Using rSCAN in GPAW, we look for the thickness of a film with (100) faces at which the ionisation energy of AlGa2As3 (Imm2) equals 5.40 eV to within 0.01 eV. The crystal structures had been relaxed with PBE before these calculations. Only the settings 4.1, 6.1, 8.1 and 10.2 Å can be computed, and the search is restricted to these values.

The search begins at 8.1 Å, with a result of 5.44 eV.

This is too high, and one run does not tell us which way to go, so a second run is made at 10.2 Å. It gives 5.40 eV. With this result inside the tolerance, the search is complete. It took two runs in total.